At which biaxial strain in the (0001) plane does the density of MgGeN2 (P3m1) come to 4.170 g/cm³, within 0.005 g/cm³? This is determined by calculations with PBE in GPAW 26.7.0. Only -0.5, 0, +0.5 and +1 % are available as settings for the runs.

The first run, at 0 %, gives 4.201 g/cm³.
Status: the value is too high. It is known that stretching a crystal usually lowers its density. Setting +1 % lies on the side this indicates, and its result is 4.137 g/cm³.
A straight line through the last two runs reaches the target at about +0.48 %. The nearest available setting, +0.5 %, gives 4.168 g/cm³.
That meets the target of 4.170 g/cm³ within the set tolerance, so no further runs are needed.